A search was made for the pressure that brought the heat capacity at 300 K of LiI (rock salt) to 23.2 J/(K·mol of atoms), within 0.1 J/(K·mol of atoms), using calculations with PET-OMAD-S in UPET. The calculations were restricted to 0, 1.5, 3 and 6 GPa, and no other settings were available.

Starting at 3 GPa, the calculation gave a value of 24.1 J/(K·mol of atoms). The value was above the target. To establish the direction of change, a second run was made at 1.5 GPa, and it gave 25.1 J/(K·mol of atoms). The change had been in the wrong direction, so a run at 6 GPa, on the other side, followed and gave 23.2 J/(K·mol of atoms). This value satisfied the tolerance set for the target, and the search finished after three runs in total.